### Adjusting the biaxial strain in the (0001) plane to reach a wanted volume per atom in Ba3CaNb2O9 (P6_3/mmc)

Our target is a volume per atom of 16.14 Å³ for Ba3CaNb2O9 (P6_3/mmc), with a tolerance of 0.04 Å³. The quantity to vary is the biaxial strain in the (0001) plane. Calculations are done with SevenNet-l3i5 in SevenNet 0.13.0. The allowed settings are -2, -1, 0, +1 and +2 %, and no others.

At 0 %, the calculation gives 16.23 Å³. Physics helps here: stretching a crystal usually gives it more volume. The current value is too high. So we move to −1 %. Its result is 16.04 Å³. We cannot hit 16.14 Å³ with any available setting. The two neighbours −1 % and 0 % bracket it, but both fall outside the tolerance. The closer one is 0 %, which gives 16.23 Å³. By linear interpolation, the target corresponds to about −0.5 %.